# Control of the strain normal to the plane of AlInO3 (R32) through the biaxial strain in the (10-10) plane

At what biaxial strain in the (10-10) plane does the strain normal to the plane of AlInO3 (R32) come to 1.607 %, within 0.200 %? Calculations with PET-MAD-S 1.6 in UPET 0.3.1 provide the answer. Only a fixed set of settings could be run, namely -2, -1, +1 and +2 %.

The first run, at +2 %, gave −1.499 %. It is known that a crystal that is stretched in a plane usually gets thinner across it. Because the current value was too low, this pointed to +1 % as the next setting, and the run there gave −0.766 %.

A linear estimate from the last two results puts the target near −2.2 %. I used the closest available setting, −2 %, which gave 1.660 %. Since this value lies within the tolerance, no further runs were needed, and the search took three runs in total.